**Finding the pressure that gives Ga4SeS3 (P3m1) a desired volume per atom**

At which pressure does the volume per atom of Ga4SeS3 (P3m1) come to 20.2 Å³, within a tolerance of 0.1 Å³? To answer this, a series of PBE+D3(BJ) calculations was run in Quantum ESPRESSO. Calculations are available only at 0, 1, 2 and 4 GPa, so the answer can be given only in terms of these settings.

At 0 GPa, the initial run produces 22.2 Å³. It is established that pressure lowers the volume per atom. As the value found up to this point is too high, the search continued at 1 GPa, where the calculation gave 21.5 Å³. A linear estimate from the two latest runs gives about 2.9 GPa for the target, and the nearest available setting, 2 GPa, produces 21.1 Å³. From a straight line through the last two results, the target should be reached at about 4.3 GPa, and the run at the nearest available setting, 4 GPa, yields 20.3 Å³. The result is thus within the tolerance, which concludes the search after four runs.